**Solution: the biaxial strain in the (001) plane needed for a given volume per atom of TaV2 (cubic Laves)**

Problem: find the biaxial strain in the (001) plane for which the volume per atom of TaV2 (cubic Laves) is 14.95 Å³, within 0.02 Å³. Method: calculations with PET-OMAD-S, carried out in UPET. Calculations can only be carried out at the following settings: 0, +1, +2 and +3 %.

A first run is made at +1 %, and it gives 14.71 Å³.

The value so far is too low. Since stretching a crystal usually gives it more volume, the next setting to try is +3 %, which gives 14.96 Å³.

That result is close enough to 14.95 Å³, and the search stops after two runs.

For exactly 14.95 Å³, interpolation between the runs gives a setting of about +2.92 %.